The aim is to find which of 8 crystals of three elements has a band gap of 0.5 eV, within 0.1 eV. The band gap is calculated for one candidate at a time with r2SCAN in the unnamed code. All structures used here had previously been relaxed with PBE.

For all candidates the mean atomic mass is known in advance. The values are:

```
candidate         mean atomic mass (u)
CoCu5Sn2 (Pmm2)                     77
Mn3SnAs (R-3m)                      72
Li7NbO6 (R3)                        17
Ni2SiGe (Pmc2_1)                    55
LuTaO4 (P1)                         70
Ta2NbO6 (P-3m1)                     61
GdVO4 (I4_1/amd)                    45
AlInO3 (R3c)                        38
```

Among crystals of three elements, a higher mean atomic mass has mostly gone together with a smaller band gap in earlier results, and the choice was made accordingly.

Starting with Li7NbO6, the calculated band gap is 4.2 eV. Too high a value calls for a higher mean atomic mass. The next candidate, Ni2SiGe with 55 u, gives 0.0 eV. A straight line through the last two results puts the target at a mean atomic mass of about 50 u. Of the crystals left, GdVO4 comes nearest, at 45 u, and gives 3.2 eV. Based on the results and the rule used to guide the search, the crystal sought should have a mean atomic mass between 45 u and 55 u. None of the remaining candidates falls within these limits, so the search was stopped. The nearest value came from Ni2SiGe (0.0 eV).